The target is a formation energy of −0.595 eV/atom, within 0.050 eV/atom. There are 11 crystals that contain arsenic to choose from. Each is calculated in turn with PBE+U in VASP 6.6.1. The volume per atom of every candidate is known from earlier calculations. We list them below.

<table>
<tr><th>candidate</th><th>structure</th><th>volume per atom (Å³)</th></tr>
<tr><td>NaFeAs3O9</td><td>P-6c2</td><td>15.29</td></tr>
<tr><td>MnPdAs2O7</td><td>C2/c</td><td>15.26</td></tr>
<tr><td>Rb2Co2As2O7</td><td>Imm2</td><td>19.63</td></tr>
<tr><td>Eu2Au12As6P</td><td>P-3</td><td>20.85</td></tr>
<tr><td>V2As2O7</td><td>P2_1/c</td><td>12.95</td></tr>
<tr><td>GdAsP2</td><td>C2/m</td><td>20.34</td></tr>
<tr><td>EuCo5As3</td><td>Cmcm</td><td>14.73</td></tr>
<tr><td>La3GdCu5As8</td><td>Amm2</td><td>20.03</td></tr>
<tr><td>LiNiAs2O7</td><td>P2_1</td><td>13.03</td></tr>
<tr><td>CoPb2As2O8</td><td>C2/m</td><td>16.72</td></tr>
<tr><td>MnSnAs2O8</td><td>C2/c</td><td>14.26</td></tr>
</table>

Earlier results for crystals that contain arsenic show a trend. Those with a larger volume per atom mostly have a higher formation energy. We use this to guide the choice. MnPdAs2O7 is the first candidate. It gives −1.564 eV/atom. This is under the target. Next is La3GdCu5As8, with a larger volume per atom of 20.03 Å³. The result is −0.798 eV/atom. The value falls short of the target. Eu2Au12As6P, whose volume per atom is larger at 20.85 Å³, is calculated next. It gives −0.178 eV/atom. Joining the last two results by a straight line points to a volume per atom near 20.30 Å³. GdAsP2 is nearest among those left, with 20.34 Å³, and gives −0.599 eV/atom. This crystal meets the target. The search took four runs.